At what strain along [010] under uniaxial stress does the mean nearest-neighbour distance of FeNiB2 (Amm2) come to 1.9477 Å, within 0.0010 Å? Calculations with PBEsol in the unnamed code will settle this. The calculations are limited to a fixed set of settings, namely -2, -1, 0, +1 and +2 %, and no values in between are available.

Starting at 0 %, we find 1.9504 Å.

The value is above the target. With a single point the direction is not yet known, so a second run follows at -2 %. It gives 1.9567 Å.

From a linear estimate based on the last two runs, the target should lie near +0.9 %. The run at +1 %, as close as the settings allow, gives 1.9452 Å.

No available setting meets the tolerance. The target of 1.9477 Å lies between the results for the neighbouring settings 0 % and +1 %, yet both miss it by too much. The nearest is +1 %, with 1.9452 Å, and linear interpolation places the target at roughly +0.5 %.